### Control of the maximum zone-centre phonon frequency without LO shift of Si3Ge (P2/m) by the biaxial strain in the (001) plane

At which biaxial strain in the (001) plane does the maximum zone-centre phonon frequency without LO shift of Si3Ge (P2/m) reach 479.74 cm⁻¹, within 0.70 cm⁻¹? PBEsol calculations in VASP answer this. Calculations are available only at the following settings: 0, +0.8, +1.6 and +2.4 %.

Starting at 0 %, the value comes out as 494.56 cm⁻¹. A value that is too high at an extreme setting leaves one direction open. The search moves to +0.8 %, which gives 489.41 cm⁻¹. A linear estimate from the last two runs points to about +2.30 %. The closest setting available is +2.4 %, which gives 479.66 cm⁻¹. The result meets the target of 479.74 cm⁻¹ within the tolerance, so no further run is needed. The search took three runs.